Crystals of space group P-6m2 that contain molybdenum selected by formation energy

Which of 11 crystals of space group P-6m2 that contain molybdenum has a formation energy of 0.211 eV/atom, to within 0.050 eV/atom? The formation energy is obtained candidate by candidate from PBEsol calculations in the unnamed code. The following table gives the known mean atomic mass of every candidate.

| candidate | mean atomic mass (u) |
|---|---|
| Mo2AlC | 58 |
| Rh9Mo | 102 |
| HfNbMoC | 95 |
| RuMo3N4 | 56 |
| Nb5MoN6 | 54 |
| TiCu2Mo | 68 |
| Ta3MoN4 | 87 |
| HfMo3N4 | 65 |
| Ru3MoSi4 | 64 |
| Ru3Mo | 100 |
| RhMo3 | 98 |

Earlier results for crystals of space group P-6m2 that contain molybdenum show that those with a higher mean atomic mass mostly have a higher formation energy. This trend guides the choice of candidates.

Mo2AlC is taken first and gives -0.123 eV/atom. This is too low, so a crystal with a higher mean atomic mass is taken next: TiCu2Mo, whose mean atomic mass is 68 u. It gives 0.221 eV/atom. This crystal is therefore the one sought, and the search ends.